The mean nearest-neighbour distance of Fe5Ni2Pt3 (P4/mmm) as a function of biaxial strain in the (100) plane: search for the target value

For Fe5Ni2Pt3 (P4/mmm), the biaxial strain in the (100) plane giving a mean nearest-neighbour distance of 2.555 Å within 0.005 Å is located with PBEsol calculations in VASP. Calculations can be carried out only at -4.5, -3, -1.5 and 0 %.

The calculation at −1.5 % yields 2.526 Å. It is known that stretching a crystal usually moves its atoms apart. With the current value too low, 0 % was therefore chosen next, and 2.557 Å was obtained. Since the target is reached within the tolerance, the search is complete.